### Finding the wanted minimum optical phonon frequency among crystals of space group I-42d

The task is to find, among 11 crystals of space group I-42d, one whose minimum optical phonon frequency is 115 cm⁻¹, within 2 cm⁻¹. I calculate candidates one by one with r2SCAN in the unnamed plane-wave code. We already have the mean nearest-neighbour distance for every candidate from earlier calculations. They are:

```
candidate,mean nearest-neighbour distance (Å)
LiGaSe2,2.45
Hf2GeN4,1.92
SnSe2,2.55
GaCuS2,2.29
CuPN2,1.76
AlCuS2,2.27
CaLa2S4,2.89
CdSnAs2,2.63
MgCdTe2,2.81
Al2GeSe,2.46
GaAgSe2,2.48
```

For crystals of space group I-42d, earlier results show the minimum optical phonon frequency mostly falling as the mean nearest-neighbour distance rises. I use this to pick the next candidate.

The first candidate is GaCuS2, with a minimum optical phonon frequency of 84 cm⁻¹. Since the result lies below the target, I pick Hf2GeN4, whose mean nearest-neighbour distance is smaller at 1.92 Å. It gives 81 cm⁻¹. Hf2GeN4 breaks the rule of thumb and lands further from the target. The mean nearest-neighbour distance is only part of it. Since the result lies below the target, I pick CuPN2, whose mean nearest-neighbour distance is smaller at 1.76 Å. It gives 116 cm⁻¹. This lies within the tolerance, so the search ends with this crystal after three runs.